## Finding the biaxial strain in the (010) plane that gives Ta3Mo5 (Pmmm) a chosen strain normal to the plane

In this part I wanted to find out at which biaxial strain in the (010) plane the strain normal to the plane of Ta3Mo5 (Pmmm) reaches −1.2 %, within 0.3 %. To answer this I ran calculations with PET-MAD-S 1.6 in UPET. My calculations are limited to the settings -3, -1.5, +1.5 and +3 %.

At −1.5 %, where I began, the value came out as 1.2 %. Because a crystal that is stretched in a plane usually gets thinner across it, and my value was too high, I tried +1.5 % next and obtained −1.4 %. Because this result is within the tolerance of the target, I did not need any further runs.